Calculations with PBE in CP2K were used to find at which share of Nb replaced by Ta the formation energy of ScNb3Re2 (Imm2) came to -0.134 eV/atom, within 0.001 eV/atom. Runs were possible only at 0, 33.3, 66.7 and 100 %.

A first run was made at 100 %, giving -0.193 eV/atom. Starting from an extreme setting gave a value that was too low. With every remaining setting on one side, 33.3 % was tried next, and the result was -0.137 eV/atom. This moved toward the target without reaching it, so the search continued in the same direction to 0 %, which gave -0.134 eV/atom. The run at 0 % gave -0.134 eV/atom, close enough to -0.134 eV/atom, so no further runs were made. The search took three runs.